Using PET-OMat-S in UPET 0.3.1, runs at several settings of biaxial strain in the (001) plane are made until the maximum zone-centre phonon frequency without LO shift of Mg4Te3S (P-4m2) lies within 0.8 cm⁻¹ of 300.8 cm⁻¹. Results can be obtained for -0.75, 0, +0.75 and +1.5 %, and for no other settings.

To begin, −0.75 % is tried, giving 310.5 cm⁻¹. At the outermost setting the value was already too high. The remaining settings therefore all lie on one side, and +0.75 % comes next, giving 300.4 cm⁻¹. The search therefore ends here, after two runs, with a result close enough to 300.8 cm⁻¹. An interpolation between the runs puts exactly 300.8 cm⁻¹ at about +0.691 %.